The aim of this search is the biaxial strain in the (001) plane that brings the volume per atom of TiO2 (I4_1/amd) to 11.31 Å³ within 0.02 Å³. All runs use rigid-ion Morse in LAMMPS. For this question I am limited to the settings -3, -1.5, 0, +1.5 and +3 %, and I cannot place runs between them.

My first calculation was at 0 %. The result is 11.41 Å³.

The value so far was too high. Since stretching a crystal usually gives it more volume, I moved to -3 %, on the side this points to, and obtained 11.27 Å³.

From a straight line through the two most recent points, the target should be near -2.1 %. Running at -1.5 %, the closest available setting, gives 11.32 Å³.

With that, the target of 11.31 Å³ is met within the tolerance, after three runs in total.

The following table gathers the runs discussed above, listed in the sequence in which I performed them.

| strain (%) | volume per atom (Å³) |
|---|---|
| 0 | 11.41 |
| -3 | 11.27 |
| -1.5 | 11.32 |